The question is which of 12 crystals that contain nitrogen has a minimum direct gap of 0.58 eV, within 0.07 eV. The minimum direct gap is calculated for one candidate at a time with PBEsol in VASP.

From earlier calculations, the mean nearest-neighbour distance of each candidate is already known:

```
candidate   structure  mean nearest-neighbour distance (Å)
Sc2B3N5            C2                               1.6081
Lu2ScInN4       I-4m2                               2.2860
YAl4InN6         P3m1                               1.9336
ZrGe2N4           R3m                               1.9732
Sc3Al2InN6       Amm2                               2.0082
Sc3GaN4          Pmmm                               2.1901
YSc2AlInN5       Imm2                               2.1928
YAlB2N4           R3m                               1.7022
Ga3AlN4          Pmm2                               1.9181
Ga4InN5          Immm                               2.0986
Al2InN3         I-4m2                               1.9468
Al3GaB2N6        P31m                               1.7049
```

In crystals that contain nitrogen, the mean nearest-neighbour distance and minimum direct gap have tended to move in opposite directions in earlier results: a larger mean nearest-neighbour distance mostly means a smaller minimum direct gap. That guides the search.

1. For the first calculation I took ZrGe2N4. The result is 0.97 eV.
2. The value is above the target. A crystal with a larger mean nearest-neighbour distance is needed, so I took Ga4InN5 (mean nearest-neighbour distance of 2.0986 Å), and it gives 0.76 eV.
3. A linear estimate based on the last two results points to a mean nearest-neighbour distance of around 2.2061 Å. I took YSc2AlInN5, whose mean nearest-neighbour distance of 2.1928 Å is closest, and got 0.85 eV.
4. Against the trend, YSc2AlInN5 ends up further from the target. That means the mean nearest-neighbour distance does not account for everything. Since the result is too high, I moved to a crystal with a larger mean nearest-neighbour distance, namely Lu2ScInN4 (2.2860 Å), which gives 0.54 eV.

With this result the crystal counts as a match for 0.58 eV, and no further candidates need to be checked.